**Tuning the volume per atom of Bi3SbTe6 (R3m) by biaxial strain in the (0001) plane**

For Bi3SbTe6 (R3m), at which biaxial strain in the (0001) plane does the volume per atom come to 33.35 Å³ within 0.06 Å³? This is settled by PBE+D3(BJ) calculations in VASP. For reference, the available settings are -2, -1, 0, +1 and +2 %, and no others.

A first calculation at 0 % comes out at 33.07 Å³. +2 % was chosen next because stretching a crystal usually gives it more volume and the last value was too low. It comes out at 33.66 Å³. On a straight line through the last two results, the target would lie at about +0.9 %. The nearest setting to hand is +1 %. It gives 33.37 Å³. Inside the tolerance, so no further runs are needed. Three runs in all.